We determine, with PBEsol in VASP, the strain along [001] under uniaxial stress at which ScNbO4 (Pmn2_1) attains a band gap of 2.450 eV to within 0.007 eV. The accessible settings are restricted to -3, -2, -1 and 0 %.

Starting at 0 % gives 2.585 eV.

The opening run at an extreme setting came out too high, which leaves settings on one side only. At -2 %, the value is 2.505 eV.

A linear estimate from the last two runs points to about -3.4 %. We run the nearest setting, -3 %, and obtain 2.454 eV.

This satisfies the tolerance, and the search is complete after three runs.